**Among crystals that contain boron: a crystal with a specified transverse speed of sound**

This brief searches 10 crystals that contain boron for a transverse speed of sound of 3.4 km/s within 0.1 km/s. Candidates are calculated one by one with PBEsol in the unnamed code.

Earlier calculations give the following mean nearest-neighbour distance for each candidate.

\begin{tabular}{lr}
\hline
candidate & mean nearest-neighbour distance (Å) \\
\hline
MnB (I4\_1/amd) & 1.964 \\
AlB2SbP2 (P3m1) & 2.119 \\
Al4GaB7N12 (P3m1) & 1.619 \\
LuB2 (P6/mmm) & 2.103 \\
MoB2 (P6\_3/mmc) & 1.930 \\
Ga3B2P5 (R3m) & 2.131 \\
B4AsP3 (Cm) & 1.964 \\
Cr3B2 (P4/mbm) & 2.035 \\
AlIn2BP4 (Cm) & 2.219 \\
AlB5As2P4 (Cm) & 2.012 \\
\hline
\end{tabular}

For crystals that contain boron, earlier data link a larger mean nearest-neighbour distance to a lower transverse speed of sound in most cases, and this steers the selection.

Starting with Cr3B2, the calculated transverse speed of sound is 5.7 km/s. Above target. Next is Ga3B2P5, whose mean nearest-neighbour distance is larger, at 2.131 Å. It returns 4.2 km/s. A straight line through the last two results puts the target at a mean nearest-neighbour distance of about 2.182 Å. Of those left, AlIn2BP4 comes nearest (2.219 Å) and gives 3.2 km/s. Search closed without a match. On the results so far and the rule guiding the search, the wanted crystal should have a mean nearest-neighbour distance between 2.131 Å and 2.219 Å, but none of the untried candidates falls within that range. The nearest result was that of AlIn2BP4, at 3.2 km/s.